Target: volume per atom of TaNbC2 (P4/mmm) equal to 11.484 Å³, tolerance 0.030 Å³. Variable: biaxial strain in the (110) plane. Method: PET-OMat-S. Program: UPET. Runs are available only at the following settings: -1, 0, +1 and +2 %.

Run 1, at 0 %: 11.327 Å³. As stretching a crystal usually gives it more volume, a value that is too low indicates on which side to continue. The next run uses +1 % and yields 11.504 Å³. This meets the target within the tolerance, which concludes the search.